# Finding a target density among crystals of four elements

The question was which of 8 crystals of four elements had a density of 5.0 g/cm³, within 0.2 g/cm³. It was answered by LDA calculations in VASP 6.6.1, one candidate after another. Each candidate's mean atomic mass was known beforehand, as listed here.

| candidate | mean atomic mass (u) |
|---|---|
| CaCdSi2O6 (C2/c) | 30 |
| Li2NbVO6 (R-3) | 25 |
| Ti2VMoSi8 (P4/mmm) | 39 |
| LiLaTi2O6 (Pmm2) | 34 |
| Ba2ZrHfO6 (Fm-3m) | 64 |
| ZnPdRuPb (P4mm) | 120 |
| ZrHf2SiO8 (Pmm2) | 50 |
| Sr2ZrRuO6 (P4/mcc) | 46 |

For crystals of four elements, earlier results indicated that the density is mostly higher where the mean atomic mass is higher. This was used to pick candidates. The search began with ZrHf2SiO8, whose density came out as 8.2 g/cm³. This was too high, so a crystal with a lower mean atomic mass came next: Li2NbVO6, with a mean atomic mass of 25 u. It gave 4.4 g/cm³. A straight line through the last two results put the target at a mean atomic mass of about 29 u. Of the crystals left, CaCdSi2O6 came nearest (30 u), and it gave 4.3 g/cm³. Contrary to the rule of thumb, CaCdSi2O6 took the value further from the target. The mean atomic mass alone did not decide the outcome, and the search went on. Being too low, this pointed to a crystal with a higher mean atomic mass. The choice was Ti2VMoSi8, with 39 u, and it gave 4.9 g/cm³. With this, the crystal matching 5.0 g/cm³ had been found, after four runs.